For AlAg (Cmmm), the pressure is varied until the volume per atom comes to 15.136 Å³, within 0.070 Å³. The calculations use PET-OMAD-S in UPET 0.3.1. Calculations are limited to 0, 2.5, 5 and 10 GPa.

The search begins at 2.5 GPa, which gives 16.037 Å³. The search moves to 10 GPa, because the value is too high and pressure lowers the volume per atom. At 10 GPa the result is 15.101 Å³. This matches the target within tolerance. Two runs in total. Exactly 15.136 Å³ corresponds to roughly 9.72 GPa, interpolated between the runs.